The task is to find the pressure at which GeSn4Te3S2 (I4mm) has a density of 6.07 g/cm³. A result within 0.01 g/cm³ counts. We use WC in SIESTA 5.4.2. Keep in mind that we cannot pick any setting we like. Runs exist for 0, 0.5, 1 and 1.5 GPa and nothing else.

We start at 0 GPa. The result is 5.89 g/cm³.

We are too low at the moment. Recall that pressure raises the density. This points us to 0.5 GPa, which gives 5.96 g/cm³.

A linear estimate gives about 1.29 GPa. We pick 1.5 GPa, the closest available setting. The run gives 6.07 g/cm³.

The result lies within the tolerance. The search is over after three runs.